**Screening crystals of space group P4mm for a target volume per atom**

Among 17 crystals of space group P4mm, we seek one with a volume per atom of 14.043 Å³ ± 0.500 Å³, computing candidates in turn with PET-OMAD-S using UPET 0.3.1.

For guidance, the mean atomic mass of each candidate is listed:

```json
[
  {"candidate": "Y2ScAlN4", "mean atomic mass (u)": 38},
  {"candidate": "Ti2SnPbO6", "mean atomic mass (u)": 52},
  {"candidate": "TiVMnFe", "mean atomic mass (u)": 52},
  {"candidate": "Ge2Sn2SeS", "mean atomic mass (u)": 82},
  {"candidate": "Nb2Cr2CN", "mean atomic mass (u)": 53},
  {"candidate": "Y2ScGaN4", "mean atomic mass (u)": 44},
  {"candidate": "ZrSnPb2O6", "mean atomic mass (u)": 72},
  {"candidate": "BaZrAg2Sb4", "mean atomic mass (u)": 116},
  {"candidate": "TaMo2SbN2", "mean atomic mass (u)": 87},
  {"candidate": "KTi2PC", "mean atomic mass (u)": 36},
  {"candidate": "ZrHfSi2SeS", "mean atomic mass (u)": 73},
  {"candidate": "GaTlTeSe", "mean atomic mass (u)": 120},
  {"candidate": "Al3CoNiRu", "mean atomic mass (u)": 50},
  {"candidate": "AlIn4Sb4As", "mean atomic mass (u)": 105},
  {"candidate": "Y2ScInN4", "mean atomic mass (u)": 49},
  {"candidate": "In3AsP2", "mean atomic mass (u)": 80},
  {"candidate": "YMg2AsC", "mean atomic mass (u)": 45}
]
```

Among crystals of space group P4mm, a higher mean atomic mass has mostly gone with a larger volume per atom in earlier results, and this guides the search.

The calculation begins with Nb2Cr2CN and yields 11.141 Å³. This is too low, so a crystal with a higher mean atomic mass follows: ZrSnPb2O6 (72 u), giving 14.033 Å³. With this result, the crystal matching 14.043 Å³ is found.